Which biaxial strain in the (0001) plane yields the wanted volume per atom for MoN (P6_3/mmc)

The volume per atom of MoN (P6_3/mmc) should come to 10.514 Å³, within 0.040 Å³. The biaxial strain in the (0001) plane that achieves this is sought with PBE in Quantum ESPRESSO. Runs are possible only at -3, -1.5, 0, +1.5 and +3 %.

The first run, at 0 %, gives 10.072 Å³. The value so far is too low. Since stretching a crystal usually gives it more volume, the next setting is +1.5 %. It gives 10.292 Å³. From the last two runs, a linear estimate gives roughly +3.0 %. +3 % is the nearest setting on offer, and it yields 10.514 Å³. This lies within the tolerance. Done in three runs.